### Finding the crystal among crystals of three elements with the wanted minimum direct gap

We have 12 crystals of three elements and want one whose minimum direct gap is 0.70 eV, give or take 0.09 eV. The minimum direct gap is calculated with LDA in CP2K, one candidate at a time. Before these calculations, we relaxed all structures with r2SCAN. For guidance we have the mean atomic mass of all candidates, as follows:

```
candidate  structure  mean atomic mass (u)
Ga5B2N7          R3m                 33.45
PbTiO3          I4/m                 60.61
ZrSO          P4/nmm                 46.43
Mg2SnO4         Pbam                 33.05
ZrTiO4          Pmmm                 33.85
Sc2GeTe4       I-4m2                 96.13
AlIn2N3         P3m1                 49.77
Sc3Al2N5        C2/m                 25.89
TiGeO3          Amm2                 33.70
In5B2N7          R3m                 49.55
AlCuS2         I-42d                 38.66
ScIn5N6         P31m                 58.59
```

In earlier results for crystals of three elements, those with a higher mean atomic mass have tended to show a smaller minimum direct gap, and we use that to choose the next candidate. The first candidate is AlCuS2, and it gives 1.63 eV. Too high. Going to a higher mean atomic mass, we tried ScIn5N6 (58.59 u) and got 0.66 eV. So this is the crystal we were looking for, and the search ends after two runs.